### Tuning the maximum atomic spin moment of TiNbV2O8 (Cmm2) through the strain along [001] under uniaxial stress

This section asks which strain along [001] under uniaxial stress gives TiNbV2O8 (Cmm2) a maximum atomic spin moment of 1.35 μB, within 0.01 μB. Each run is an AM05 calculation in VASP 6.6.1. We used crystal structures relaxed earlier with PBEsol. Runs can be carried out at -3, -2, -1 and 0 % but not in between or beyond these settings.

At 0 %, the starting point, the result is 1.37 μB.

With the first run already at an end of the range and its value too high, there was just one direction left to go. Moving that way to -1 % gave 1.34 μB.

This meets the tolerance, and the search ends here, having taken two runs in total.